Calculations with MACE-MPA-0 in MACE 0.3.16 are used to find the biaxial strain in the (100) plane that gives Cu4Ag3Pt (Pmm2) a volume per atom of 14.83 Å³, with a tolerance of 0.01 Å³. Runs are available at 0, +0.5, +1 and +1.5 % and at no intermediate or further settings.

The first calculation is done at 0 % and gives 14.79 Å³. It is known that stretching a crystal usually gives it more volume. With the current value too low, this points to +1 % as the next setting. The run gave 14.87 Å³. Drawing a straight line through the last two points puts the target near +0.50 %. The run at +0.5 %, the nearest available setting, gives 14.83 Å³. Since this is close enough to 14.83 Å³, the search is complete.